## Matching a required band gap within a set of crystals that contain potassium

Which of 10 crystals that contain potassium has a band gap of 3.6 eV, within 0.2 eV? Candidates were calculated one at a time using MS2 in GPAW 26.7.0. The geometries used were taken from prior relaxations with PBEsol. The table below gives the known mean atomic mass for every candidate.

| candidate | structure | mean atomic mass (u) |
|---|---|---|
| K2BiSbS4 | C2/m | 67.1 |
| Rb2KFeF6 | Fm-3m | 38.0 |
| K2ICl | P4/mmm | 60.1 |
| KNa3H4 | Pm-3m | 14.0 |
| K2ClF | P4/mmm | 33.2 |
| KF | rock salt | 29.0 |
| K2TaNbO6 | Fm-3m | 44.8 |
| KYS2 | R-3m | 48.0 |
| KSnO3 | P4mm | 41.2 |
| K3Sb | Fm-3m | 59.8 |

For crystals that contain potassium, earlier results indicated that the band gap was mostly smaller where the mean atomic mass was higher. The search made use of this. KYS2 was calculated first. Its band gap came out at 2.7 eV. With the result too low, the search moved to a lower mean atomic mass: KSnO3 (41.2 u), which gave 0.0 eV. With KSnO3, the value moved away from the target even though the mean atomic mass suggested otherwise. The search continued with this in mind. To bring the value up, a lower mean atomic mass was needed. KNa3H4, at 14.0 u, was calculated and returned 3.5 eV. The requirement was met, and no further crystals were examined.